Here we're looking for the biaxial strain in the (001) plane that gives LuIO (P4/nmm) a minimum direct gap of 3.473 eV, within 0.009 eV. The calculations are done with PBE+D3(BJ) in VASP. Keep in mind that the choices are -2, -1, 0, +1 and +2 %. We can't do a run at any other setting.

Our first run is at −2 %, and it comes out at 3.538 eV. Too high on the first try, and that was at the end of the range, so there is nothing further in that direction. We go to −1 %, which comes out at 3.499 eV.

From a straight line through the last two runs, the target should be around −0.3 %. We run at 0 %, the nearest available setting, and get 3.454 eV. At this point there's nothing left to try: −1 % and 0 % are neighbours, 3.473 eV lies between their results, and both are outside the tolerance. The nearer one is 0 %, giving 3.454 eV. A linear estimate places the target at about −0.4 %.